Which of 15 antimony-doped crystals has a substitution energy of -0.392 eV, within 0.070 eV? We calculate the substitution energy one candidate at a time with SevenNet-l3i5+D3(BJ) in SevenNet. Previously calculated changes in volume per atom of the candidates are given below.

```
candidate,crystal structure,defect,change in volume (%)
Ga3InTeSe3,P3m1,"Sb-doped, cell of 32 atoms",0.57
ZrHfSnSe6,P3m1,"Sb-doped, cell of 36 atoms",-0.29
Se,P3_221,"Sb-doped, cell of 27 atoms",-0.45
MoTeSe,P6_3mc,"Sb-doped, +1% biaxial strain in the (0001) plane, cell of 24 atoms",0.59
GaInSeS,Cm,"Sb-doped, cell of 36 atoms",1.23
Si5SnC6,Cm,"Sb-doped, cell of 48 atoms",0.02
Sr2HfSnO6,I4/m,"Sb-doped, cell of 40 atoms",0.10
Li3Bi,P6_3/mmc,"Sb-doped, cell of 24 atoms",-1.11
WMoSe2S2,P-6m2,"Sb-doped, cell of 24 atoms",1.45
W3MoTe2Se6,Pmm2,"Sb-doped, cell of 24 atoms",0.08
Ga2CuAgTe2Se2,C2,"Sb-doped, cell of 40 atoms",-0.12
Cu3PS4,Pmn2_1,"Sb-doped, cell of 32 atoms",2.40
GeSn3O8,Immm,"Sb-doped, cell of 24 atoms",1.51
W4Te3Se5,P3m1,"Sb-doped, cell of 36 atoms",-0.04
TaBiO4,P-1,"Sb-doped, cell of 24 atoms",-0.02
```

Earlier results show that antimony-doped crystals with a larger change in volume per atom mostly have a higher substitution energy. The selection follows this trend. The first candidate, Sb-doped W3MoTe2Se6, gives 0.606 eV. This is too high, so a crystal with a smaller change in volume per atom follows: Sb-doped Se (-0.45 %), giving -0.349 eV. This is the crystal sought, found after two runs.